Finding the biaxial strain in the (001) plane that gives La2TiO5 (Pnma) the wanted density

The aim here is to find the biaxial strain in the (001) plane at which La2TiO5 (Pnma) has a density of 5.63 g/cm³, within 0.01 g/cm³. The calculations use PBEsol in Quantum ESPRESSO. We only have calculations at -2, -1, 0, +1 and +2 %, so those are the settings to choose from.

The first run, at 0 %, gives 5.55 g/cm³. So far the result is too low. We know that stretching a crystal usually lowers its density, so the search moves to −1 %. That run gives 5.59 g/cm³.

From the last two runs, a linear estimate gives roughly −2.0 %. The next run is at −2 %, the nearest available, and gives 5.63 g/cm³. That counts as a match for the target, and the search ends here after three runs.